Among 15 crystals that contain phosphorus, which one has a minimum optical phonon frequency of 88.75 cm⁻¹ to within 5.00 cm⁻¹? We calculate the minimum optical phonon frequency with PET-OMat-S in UPET, taking one candidate at a time. We begin from the bulk modulus of the candidates, taken from earlier calculations and given in the table that follows.

<table>
<tr><th>candidate</th><th>bulk modulus (GPa)</th></tr>
<tr><td>CdSnP2 (P3m1)</td><td>50.67</td></tr>
<tr><td>Ga5AsP4 (R3m)</td><td>72.08</td></tr>
<tr><td>Ga4InP5 (R3m)</td><td>71.27</td></tr>
<tr><td>TaWMoP3 (Amm2)</td><td>208.98</td></tr>
<tr><td>Ga3B2P5 (R3m)</td><td>98.75</td></tr>
<tr><td>AlIn2Sb2P (P3m1)</td><td>44.92</td></tr>
<tr><td>Al3GaB2P6 (P31m)</td><td>96.41</td></tr>
<tr><td>Sr2HgP2 (Ibam)</td><td>45.61</td></tr>
<tr><td>Mg3Hg3As2P (P-6)</td><td>50.75</td></tr>
<tr><td>MnNiB2P2 (Pm)</td><td>153.28</td></tr>
<tr><td>Al4PN3 (R3m)</td><td>140.42</td></tr>
<tr><td>V3Al3P8 (R3)</td><td>55.57</td></tr>
<tr><td>Ta2ReMoP4 (P3m1)</td><td>210.48</td></tr>
<tr><td>Cr2AsP (Pmn2_1)</td><td>106.15</td></tr>
<tr><td>NbFeP (half-Heusler)</td><td>193.79</td></tr>
</table>

Earlier results for crystals that contain phosphorus show that those with a higher bulk modulus mostly have a higher minimum optical phonon frequency. We use this to guide the choice among the candidates. Starting with TaWMoP3, we obtain a minimum optical phonon frequency of 81.96 cm⁻¹. Since the value is too low, we choose Ta2ReMoP4, which has a higher bulk modulus of 210.48 GPa. The calculation yields 91.89 cm⁻¹. With this value inside the tolerance, the search is complete after two runs, and this crystal is the one sought.